The task is to find, among 12 films with (010) faces, a crystal whose ionisation energy is 5.058 eV, to within 0.100 eV. Each candidate is calculated in turn with r2SCAN in VASP. Each candidate's band gap has been calculated before, and the values are summarised below.

| candidate | crystal structure | film | band gap (eV) |
|---|---|---|---|
| In5Sb2AsP2(010) | Cm | 8.7 Å | 1.3 |
| Al4SbAs3(010) | Cm | 8.2 Å | 1.4 |
| Mg2ZnHgO4(010) | Amm2 | 15.9 Å | 0.8 |
| Ga3AlN4(010) | Cm | 7.9 Å | 2.3 |
| TlAgTe(010) | Pnma | 7.3 Å | 0.9 |
| AlGa3As3P(010) | Cm | 6.0 Å | 0.6 |
| Sr3P4(010) | Fdd2 | 4.3 Å | 1.6 |
| Ta2O5(010) | Cmmm | 13.0 Å | 1.4 |
| YCN(010) | C2/m | 3.7 Å | 0.2 |
| GaIn2Sb3(010) | Imm2 | 6.8 Å | 0.2 |
| ZrGeO4(010) | Cmmm | 6.7 Å | 2.4 |
| Sc2HfGeO7(010) | Cm | 8.8 Å | 4.5 |

Earlier results for films with (010) faces show that those with a larger band gap mostly have a higher ionisation energy, and this guides the choice of candidates.

For the first candidate, Al4SbAs3(010), the ionisation energy is 5.488 eV. This is too high, so a crystal with a smaller band gap comes next: TlAgTe(010), with 0.9 eV. It gives 4.677 eV. Joining the last two results with a straight line points to a band gap near 1.1 eV. The closest remaining candidate is In5Sb2AsP2(010), at 1.3 eV, which yields 5.093 eV. This crystal therefore meets the target, and the search stops after three runs.